### Finding the strain along [100] under uniaxial stress that gives HfO2 (P2_1/c) a chosen mean nearest-neighbour distance

The question is this. At which strain along [100] under uniaxial stress does the mean nearest-neighbour distance of HfO2 (P2_1/c) reach 2.0905 Å, within 0.0009 Å? We answer it with calculations using PBE in VASP 6.6.1. Only a fixed set of settings can be run: -3, -1.5, 0, +1.5 and +3 %.

Our first run is at 0 %. It yields 2.0798 Å. Here the result is too low. Since stretching a crystal usually moves its atoms apart, we can tell where to look rather than guess. The next run uses +3 %, and it yields 2.0907 Å. The result lies within the tolerance, so no further runs are needed. An interpolation between the runs puts the exact value of 2.0905 Å at about +2.94 %.